### Finding the pressure that gives Li2TaNbO6 (R-3) a chosen volume per atom

Question: at which pressure does the volume per atom of Li2TaNbO6 (R-3) reach 10.188 Å³, within 0.030 Å³? Calculations with PBEsol in VASP answer it. Only the settings 0, 2, 4, 6 and 8 GPa are available for runs.

The first run, at 0 GPa, gives 10.575 Å³. The result so far is too high. As pressure lowers the volume per atom, the search moves to 4 GPa, which yields 10.306 Å³.

Drawing a straight line through the last two results puts the target near 5.8 GPa. The run at 6 GPa, the nearest setting, gives 10.184 Å³. The result is close enough to 10.188 Å³, and the search is complete after three runs.

All runs described above, in the order they were made:

| pressure (GPa) | volume per atom (Å³) |
|---|---|
| 0 | 10.575 |
| 4 | 10.306 |
| 6 | 10.184 |